## Screening crystals that contain aluminium for a target minimum direct gap

A minimum direct gap of 2.83 eV, with a tolerance of 0.10 eV, is to be found among 12 crystals that contain aluminium. Each candidate is calculated separately with PBE in VASP 6.6.1.

The following table lists the previously calculated mean nearest-neighbour distance of each candidate.

| candidate | structure | mean nearest-neighbour distance (Å) |
|---|---|---|
| Al5GaN6 | R3 | 1.91 |
| ScAlGa2N4 | P3m1 | 1.96 |
| Al7Sb4P3 | Imm2 | 2.54 |
| LaAlBi2O6 | R3 | 2.09 |
| Al5P4N | Imm2 | 2.20 |
| Al3BN4 | P-43m | 1.75 |
| Lu2Al3N5 | Immm | 2.12 |
| MgAlGaO4 | Imma | 1.96 |
| Al2SbP | Cm | 2.46 |
| AlIn2SbP2 | I-4m2 | 2.56 |
| Mg2NbAlS6 | R3 | 2.39 |
| Al4SbAsP2 | P-42m | 2.46 |

The choice was guided by a trend seen in earlier results for crystals that contain aluminium: a larger mean nearest-neighbour distance mostly comes with a smaller minimum direct gap.

1. A first calculation for Al2SbP yields 0.93 eV.
2. The value is too low. A candidate with a smaller mean nearest-neighbour distance, LaAlBi2O6 at 2.09 Å, was calculated next and yields 2.88 eV.

The search therefore stops here, since this is the crystal that was sought.